**Setting the pressure to get the target lattice parameter a for BP (zinc blende)**

I wanted to find the pressure at which BP (zinc blende) has a lattice parameter a of 4.510 Å (tolerance 0.003 Å), so I ran VASP 6.6.1 with PBEsol at several settings. The settings available to me are 0, 2, 4, 6 and 8 GPa, and nothing in between.

The first calculation was at 4 GPa. It came out at 4.487 Å. The last result was too low, and since pressure usually shortens the lattice parameters, 2 GPa was the sensible next setting. That run gave 4.504 Å. Still not far enough, so I pushed on to 0 GPa, which gave 4.521 Å. I could not find a setting within the tolerance. The target, 4.510 Å, lies between what I got for 0 GPa and for 2 GPa, which are next to each other in the list. 2 GPa is closer, with 4.504 Å, and linear interpolation suggests the target would be reached near 1.3 GPa.